This search determines which of 8 films that contain lead reaches an electron affinity of 2.206 eV within 0.050 eV. The electron affinity is obtained with PBEsol in GPAW, for one candidate per run. Structures used in these calculations had been relaxed with PBE.

Table: band gap of each candidate, taken from earlier calculations.

```
candidate,crystal structure,film,band gap (eV)
SnPbTeSe(11-20),R3m,4.5 Å,1.2
Cs2PbCl6(111),Fm-3m,18.8 Å,1.5
SnPbSe2(100),P4/nmm,6.5 Å,0.6
SrPbTe2(11-20),R-3m,4.7 Å,2.2
Ba2PbO4(001),I4/mmm,20.1 Å,1.2
PbF2(010),Pnma,7.8 Å,4.3
SiPbC2(11-20),R3m,6.8 Å,0.2
PbS(001),rock salt,12.1 Å,1.2
```

In earlier results for films that contain lead, crystals with a larger band gap mostly had a smaller electron affinity, and this is used to direct the search.

Run 1, Cs2PbCl6(111): 5.480 eV. Above target. Selecting a larger band gap: PbF2(010), band gap 4.3 eV, result 2.204 eV. This is the crystal that was looked for. No further candidates are examined.